Which of 9 crystals of space group C2/m has an effective hole mass of 0.38 mₑ, within 0.04 mₑ? The effective hole mass is calculated for one candidate at a time with GLLB-SC in GPAW. All structures used here were relaxed beforehand with PBEsol.

Values of the band gap are already available for all candidates from earlier calculations and are summarized in the following table.

```
candidate    band gap (eV)
CdSn2PbS4              0.9
ScAl3N4                4.2
Al3InN4                3.4
Sc2AlN3                1.9
Mg5ZnO6                6.4
Ca2MgC3N6              6.6
Cs2LiGaH4F2            5.2
RuOs3P8                1.1
GaAl3N4                4.4
```

Among crystals of space group C2/m, a larger band gap has mostly gone together with a larger effective hole mass in earlier results, and the choice of candidates is guided by this.

1. For Al3InN4, the first candidate, the effective hole mass comes out as 0.58 mₑ.
2. Since the result is too high, the next candidate should have a smaller band gap. We choose Sc2AlN3, with 1.9 eV, and obtain 0.45 mₑ.
3. A linear estimate from the last two results places the target near a band gap of 1.1 eV. The closest remaining candidate is RuOs3P8 (1.1 eV), which yields 0.36 mₑ.

This crystal is therefore the one that was sought, and the search ends after three runs.